Among 14 crystals of space group Fm-3m, a crystal with a Debye temperature of 488 K ± 20 K is sought. Candidates are calculated one after another using UPET at the PET-OMat-S level.

The table below lists the mean nearest-neighbour distance of the candidates, as determined in earlier calculations.

| candidate | mean nearest-neighbour distance (Å) |
|---|---|
| FeNi6Pt | 2.542 |
| Cs2AgSbBr6 | 3.070 |
| NbW7C8 | 2.187 |
| NbMo3 | 2.768 |
| MnCo6O8 | 2.046 |
| Pd7Sb | 2.822 |
| Zn6Mo | 2.729 |
| Rb2PtCl6 | 2.631 |
| Cs2SiF6 | 2.063 |
| MnFePt6 | 2.770 |
| Al7Pt | 2.807 |
| BaCaMn2O6 | 2.119 |
| Au7Mo | 2.938 |
| Sc6TlSnB2 | 2.529 |

The choice of candidates is guided by earlier results for crystals of space group Fm-3m, in which a larger mean nearest-neighbour distance mostly goes with a lower Debye temperature.

Starting with Cs2SiF6, a value of 157 K was obtained. Being below the target, the result points to a smaller mean nearest-neighbour distance. For MnCo6O8 (mean nearest-neighbour distance 2.046 Å), the calculation gave 500 K. This crystal reproduces 488 K within the tolerance and is therefore the one that was looked for.